This search looks for a crystal with a band gap of 0.6 eV, within 0.1 eV, among 9 crystals of space group Pm. The band gap is calculated with r2SCAN in the unnamed code, one candidate at a time. The structures used here come from a prior relaxation with rVV10.

Each candidate's mean atomic mass is available before the search starts. The values are as follows.

| candidate | mean atomic mass (u) |
|---|---|
| Pb4S3O | 117.6 |
| ZrMo3Te8 | 116.7 |
| Ge3SnSe3S | 75.7 |
| GeSnTeSe | 99.5 |
| HgSnTeSe | 131.5 |
| Ge3SnTeSe3 | 87.6 |
| CrMoSe6 | 77.7 |
| Pb4SO3 | 113.6 |
| CrMoO6 | 30.5 |

For crystals of space group Pm, earlier results show a trend. Where the mean atomic mass is higher, the band gap is mostly smaller. The choice of candidates follows this trend.

The first candidate is Pb4S3O. Its band gap comes out as 0.4 eV.

The result lies below the target. The search moves to a lower mean atomic mass. The next candidate is GeSnTeSe, with 99.5 u. It yields 0.6 eV.

The sought crystal has been found. No further candidates are checked.